Using UPET with PET-OMAD-S, we locate the share of Ag replaced by Au at which AgHgTeI (Pmma) reaches a formation energy of -0.1887 eV/atom to within 0.0050 eV/atom. The available settings are limited to 0, 25, 50, 75 and 100 %.

A first run at 100 % gives a value of -0.1197 eV/atom. Because the first run already sits at the end of the available range and its result is too high, the search continues on the one remaining side with 50 %, which yields -0.1714 eV/atom. From a straight line through the two most recent runs, the target lies at roughly 33 %. At 25 %, the closest available setting, we find -0.1886 eV/atom. This satisfies the tolerance, and the search concludes.